# A target band gap among crystals of space group P1

Which of these 13 crystals of space group P1 has a band gap of 2.215 eV, give or take 0.100 eV? We go through them one by one, computing the band gap with HSE06 in VASP. The geometries used here come from an earlier relaxation with r2SCAN.

For every candidate the mean atomic mass is already known, and here it is:

| candidate | mean atomic mass (u) |
|---|---|
| Cu2HgPbSeS3 | 88.75 |
| Sc4AlGa2BN8 | 29.32 |
| Ga3In3As5P | 79.93 |
| CdCu2GeTe4 | 102.82 |
| Mg2GeSnAsP3 | 50.97 |
| Al2GaInSb4 | 90.69 |
| Si5C7 | 18.71 |
| ZnCu2GeTeSe3 | 78.70 |
| ZnAg2GeTe2Se2 | 95.86 |
| Ta3VO10 | 53.84 |
| PdPt3Te7Se | 138.65 |
| ZnAu2GeTe2Se2 | 118.14 |
| ZnCu2GeTe2Se2 | 84.78 |

Earlier results for crystals of space group P1 show that a higher mean atomic mass mostly goes with a smaller band gap, and we use that to pick the next candidate. The first candidate is Ga3In3As5P, with a band gap of 0.827 eV. We're below the target, so we pick Sc4AlGa2BN8, whose mean atomic mass of 29.32 u is lower. That gives 2.699 eV. Following a straight line through the last two results lands at a mean atomic mass near 42.41 u. Mg2GeSnAsP3, at 50.97 u, is the nearest remaining match, and it gives 2.114 eV. We were aiming for 2.215 eV, and combining everything computed so far with the rule we searched by, the wanted crystal should have a mean atomic mass between 29.32 u and 50.97 u. The trouble is that no untried candidate lies in that range. Across three runs, the closest value was 2.114 eV, for Mg2GeSnAsP3.